For BaGeF6 (R-3m), the biaxial strain in the (0001) plane is sought at which the volume per atom equals 15.010 Å³, within 0.030 Å³. Calculations with PBE, carried out in VASP 6.6.1, provide the answer. Only the settings 0, +0.8, +1.6 and +2.4 % are accessible to calculation.

At 0 %, the starting point, the result is 14.648 Å³.
The value obtained so far is too low. Since stretching a crystal usually gives it more volume, the next run is made at +0.8 %, which gives 14.825 Å³.
Drawing a straight line through the two most recent results, one expects the target at roughly +1.64 %. At +1.6 %, the nearest setting to this, the value is 15.005 Å³.
The result is thus close enough to the target, and the search is complete after three runs.

A complete list of the runs, arranged in the order in which they were made, is given below.

```json
[
  {"strain (%)": 0, "volume per atom (Å³)": 14.648},
  {"strain (%)": 0.8, "volume per atom (Å³)": 14.825},
  {"strain (%)": 1.6, "volume per atom (Å³)": 15.005}
]
```